I want to find the share of S replaced by Se at which CaS (rock salt) has a Young's modulus of 97.64 GPa, within 0.80 GPa. For this I use PBEsol in Quantum ESPRESSO. Keep in mind that the only settings I am able to compute are 0, 25, 50, 75 and 100 %.

At 50 % I obtain 93.71 GPa. That is too low, and a single run does not tell me which way to go, so I try 75 % next. This gives 90.06 GPa. A straight line through the last two runs reaches the target at about 23 %. The nearest setting available is 25 %, which gives 98.08 GPa. That meets the target 97.64 GPa within the tolerance, and I stop.